### Screening crystals that contain copper by mean nearest-neighbour distance

Which of 10 crystals that contain copper has a mean nearest-neighbour distance of 1.898 Å, within 0.030 Å? We calculate the mean nearest-neighbour distance for one candidate at a time with PBE in VASP 6.6.1. The mean atomic mass needs no new calculation. Its values for all candidates are:

```
candidate       structure  mean atomic mass (u)
Ni2Cu              I4/mmm                 60.31
Cu3BiS3        P2_12_12_1                 70.83
AlGaCu2O4           P-6m2                 35.97
InCuC2O6              R-3                 29.84
CuPdSn2              Pmma                101.85
Al4Co2NiCuRu4        C2/m                 62.69
NiCu2Ru               R3m                 71.71
CuAuSn2              Pmma                124.48
CuBr2              P2_1/c                 74.45
Cu3TeS3Cl             R3m                 56.23
```

Earlier results for crystals that contain copper show that those with a higher mean atomic mass mostly have a larger mean nearest-neighbour distance. This guides the choice of the next candidate. The first candidate is InCuC2O6. Its mean nearest-neighbour distance comes out as 1.490 Å. The result falls short of the target. We pick a crystal with a higher mean atomic mass, Al4Co2NiCuRu4 at 62.69 u, and obtain 2.512 Å. A straight line through the last two results puts the target at a mean atomic mass of about 42.95 u. Of those left, AlGaCu2O4 comes nearest (35.97 u), and it gives 1.902 Å. The result matches the target of 1.898 Å, so this is the crystal sought. The search ends after three runs.